Sought here is the pressure at which ScTaO4 (Pc) attains an effective electron mass of 1.31 mₑ, within 0.02 mₑ, as calculated with PBEsol in VASP. Runs are restricted to 0, 3, 6 and 12 GPa, and no intermediate settings can be computed.

A first run at 0 GPa results in 1.22 mₑ. A value that is too low, from a first run at an extreme setting, leaves settings on one side only. Next in line was 6 GPa, which gave 1.30 mₑ. That is close enough to 1.31 mₑ, so the search stops after two runs.